# Setting the thickness of a hydrogen-capped film with (10-10) faces to reach a chosen minimum direct gap in SiC (wurtzite)

The task is to set the thickness of a hydrogen-capped film with (10-10) faces so that the minimum direct gap of SiC (wurtzite) is 2.95 eV, give or take 0.03 eV. We use PBE+rVV10L calculations in VASP. Before these calculations, the structures had been relaxed with a different method, PBE. Only the following settings are possible for the runs: 5.4, 8, 10.7 and 13.4 Å.

We start at 13.4 Å. The result is 2.89 eV. The search started at one end of the range, and the result was too low. That leaves only the settings on one side. I chose 10.7 Å for the next run. The result was 2.97 eV. This is within the tolerance of the target, so the search ends.